The aim is to find which of 9 crystals of three elements has an electronic permittivity of 3.0, within 0.1. The electronic permittivity is calculated for one candidate at a time with PBE+D3(BJ) in VASP. The band gap of each candidate is known from earlier calculations and is listed below.

```json
[
  {"candidate": "GaSBr (Pmmn)", "band gap (eV)": 1.44},
  {"candidate": "AlHO2 (Pnnm)", "band gap (eV)": 6.14},
  {"candidate": "Si2CO2 (I-4m2)", "band gap (eV)": 2.69},
  {"candidate": "MgZnO2 (Pmma)", "band gap (eV)": 1.55},
  {"candidate": "BiIO (P4/nmm)", "band gap (eV)": 1.60},
  {"candidate": "LuYCl6 (C2)", "band gap (eV)": 4.66},
  {"candidate": "CsNaF2 (R-3m)", "band gap (eV)": 5.62},
  {"candidate": "ZnHgI4 (P-4m2)", "band gap (eV)": 1.54},
  {"candidate": "Be2Br3Cl (Cm)", "band gap (eV)": 5.51}
]
```

The candidates are crystals of three elements. For such crystals of three elements, earlier results link a larger band gap with a lower electronic permittivity in most cases. The choice relies on this link.

The first calculation, for MgZnO2, yields an electronic permittivity of 3.8. The value exceeds the target, so the search moves to a larger band gap. Si2CO2, at 2.69 eV, gives 3.9. The result for Si2CO2 moved away from the target, against the rule of thumb, so band gap alone does not decide the outcome. The search continues. Since the value is above the target, a crystal with a larger band gap is chosen next. This is LuYCl6 (4.66 eV), which gives 3.0. At 3.0, LuYCl6 reaches the target. In total, three runs were needed.